Searching crystals of three elements for a crystal of given formation energy

Which of 12 crystals of three elements has a formation energy of -0.6284 eV/atom, within 0.0600 eV/atom? The formation energy is computed one candidate at a time with PBEsol in Quantum ESPRESSO 7.5.

Each candidate's mean nearest-neighbour distance, from earlier calculations:

```
candidate         structure  mean nearest-neighbour distance (Å)
KBiO3      cubic perovskite                               2.2876
VWGe4                Pmc2_1                               2.5583
CsZnCl3                R-3m                               2.6744
HfMoN                  P3m1                               2.1427
ZrV2N3                P-3m1                               2.0930
CoPdSi2              P4/mmm                               2.4533
MgCdTe2               P-4m2                               2.7935
AlRhIr                 P3m1                               2.5415
ZrCuPb2              P4/nmm                               2.8604
K2PdF4               P4/mmm                               2.1915
Mg3FeS8                 R-3                               2.2346
CdHg4S5                 R3m                               2.5412
```

Earlier results for crystals of three elements show that a larger mean nearest-neighbour distance mostly goes with a higher formation energy, which guides the choice here.

1. First up: K2PdF4, giving -2.1553 eV/atom.
2. As the value fell short of the target, MgCdTe2, whose mean nearest-neighbour distance is larger at 2.7935 Å, was calculated next and gave -0.5918 eV/atom.

This crystal fits, so the search stops.